### The biaxial strain in the (0001) plane required for a prescribed volume per atom in NbN (WC type)

I ask at which biaxial strain in the (0001) plane the volume per atom of NbN (WC type) reaches 11.22 Å³, within 0.03 Å³, and answer this with PBE calculations in GPAW. Only the settings -1, 0, +1 and +2 % could be computed, so the answer has to be chosen from among them.

A first calculation at 0 % results in 10.87 Å³. At this point my result was too low. It is known that stretching a crystal usually gives it more volume, so the next setting I chose was +1 %, and it yielded 11.05 Å³. Drawing a straight line through the two most recent results, I place the target at about +1.9 %. The calculation at +2 %, the closest setting available, yields 11.23 Å³. The result agrees with 11.22 Å³ within the tolerance, which concluded the search. In total I made three runs.